Which crystal, of 10 crystals of space group Cm, reaches a volume per atom of 32.4 Å³, within 0.5 Å³? Candidates are calculated singly with LDA in CP2K. The mean atomic mass of each candidate is already known:

| candidate | mean atomic mass (u) |
|---|---|
| Si7Ge3C2 | 36.54 |
| PbGeO3 | 65.57 |
| GeSnSb4Te2S6 | 80.42 |
| Zn3Cd3SeS5 | 64.39 |
| Mg3Cd3Te5Se | 93.93 |
| YScGa2N4 | 41.17 |
| AlGa3SbPN2 | 52.11 |
| ScGaIn2N4 | 50.04 |
| In2AsP | 83.88 |
| Al7InP4N4 | 30.23 |

Among crystals of space group Cm, a higher mean atomic mass has mostly gone with a larger volume per atom in earlier results. The choice follows this trend.

1. First: Si7Ge3C2. Result: 17.0 Å³.
2. Since the value is too low, In2AsP is tried next for its higher mean atomic mass of 83.88 u. It gives 26.2 Å³.
3. That is too low, so the next candidate has a higher mean atomic mass: Mg3Cd3Te5Se, at 93.93 u. It gives 32.2 Å³.

This meets the target: Mg3Cd3Te5Se, with 32.2 Å³. Total: three runs.